Goal: a volume per atom of 29.579 Å³ (within 0.500 Å³) for CsAu (CsCl type), reached by changing the pressure. Calculations were done with r2SCAN in VASP 6.6.1. The possible settings were 0, 2, 4, 6 and 8 GPa, and runs were restricted to these.

We started at 0 GPa, which gave 39.225 Å³. Because pressure lowers the volume per atom and the last result was too high, the next setting followed directly: 4 GPa. Its run gave 32.767 Å³. Following a straight line through the last two points, the target should be reached near 6.0 GPa. We used 6 GPa, the nearest available setting, and obtained 31.033 Å³. From a linear estimate through the last two runs, the target lay at about 7.7 GPa. We ran the nearest available setting, 8 GPa, and got 29.694 Å³. It lay within the tolerance, and the search stopped there.

All runs described above are listed below in the order in which they were made.

```
pressure (GPa)  volume per atom (Å³)
0                             39.225
4                             32.767
6                             31.033
8                             29.694
```